This search goes through 8 crystals of space group Pmmn that contain nitrogen to find one with a density of 6.378 g/cm³ within 0.200 g/cm³. The calculations use r2SCAN in VASP 6.6.1, one crystal at a time. Known values of the mean atomic mass for the candidates are collected in this table.

```
candidate,mean atomic mass (u)
TaNbN2,75.47
NaCN,16.34
Zr2CN,52.12
ZrNbN2,53.04
Ti2CN,30.44
HfTiN2,63.59
ZrHfN2,74.43
YScN2,40.47
```

Among crystals of space group Pmmn that contain nitrogen, a higher mean atomic mass has mostly gone together with a higher density in earlier results. The search uses this as a guide.

We start with NaCN, which gives 1.742 g/cm³. To bring the value up, we go to a higher mean atomic mass. The candidate YScN2, at 40.47 u, gives 5.136 g/cm³. A straight line through the last two results places the target at a mean atomic mass of about 49.30 u. The closest remaining candidate is Zr2CN (52.12 u), which gives 6.888 g/cm³. Taken together, the results and the search rule indicate that the wanted crystal should have a mean atomic mass in the range from 40.47 u to 52.12 u. None of the untried candidates has a mean atomic mass in this range, so the search stops here. Of all crystals computed, Zr2CN came closest, with 6.888 g/cm³.